## Finding the biaxial strain in the (100) plane that gives In3AsP2 (I-4m2) a wanted density

At which biaxial strain in the (100) plane does In3AsP2 (I-4m2) have a density of 4.88 g/cm³, within 0.01 g/cm³? To find out, we run GFN1-xTB calculations in tblite 0.8.0 at several settings. Calculations are available only at -1.6, -0.8, 0, +0.8 and +1.6 %, so the answer has to be chosen from among these settings.

The search opens with a run at 0 %, which gives 4.93 g/cm³. The result up to now is too high. It is known that stretching a crystal usually lowers its density, so the setting should be changed in that sense, and we therefore try +1.6 %, obtaining 4.84 g/cm³.

Taking the last two runs as points on a straight line puts the target at roughly +0.89 %. Running at +0.8 %, as near to that as the settings allow, gives 4.88 g/cm³. With this result inside the tolerance, the search is finished.